Searching crystals of three elements for a target density

We have 12 crystals of three elements and want the one whose density is 9.51 g/cm³, within 0.30 g/cm³. Each candidate gets its own r2SCAN+rVV10 calculation in the unnamed plane-wave code, one after another.

Each candidate's mean atomic mass is already available, as listed here:

| candidate | mean atomic mass (u) |
|---|---|
| ZnGeN2 (P-6m2) | 41.5 |
| Mg3SeO6 (R-3) | 24.8 |
| Hf3Co2Si3 (Cmcm) | 92.2 |
| Pt2SeS (P-6m2) | 125.3 |
| SrCd3O4 (Pm-3m) | 61.1 |
| TaWMo (I4mm) | 153.6 |
| W2Te3Se (Cm) | 138.2 |
| GeSb2Te4 (R3m) | 118.1 |
| TiCoCl6 (R3) | 39.9 |
| NbMoS4 (C2/m) | 52.8 |
| HfPbO4 (I4_1md) | 74.9 |
| FeAsSe (P2_1/c) | 69.9 |

So, going by earlier results for crystals of three elements, a higher mean atomic mass mostly means a higher density, and that is how the candidate is chosen.

Beginning with ZnGeN2, we get a density of 5.44 g/cm³. The value is too low. The next choice is therefore Hf3Co2Si3, which has a higher mean atomic mass of 92.2 u, and its result is 10.32 g/cm³. Drawing a straight line through the last two points, the target should sit near a mean atomic mass of 83.8 u. The closest remaining candidate is HfPbO4, at 74.9 u, which gives 9.44 g/cm³. That settles it: this crystal is the one we were looking for.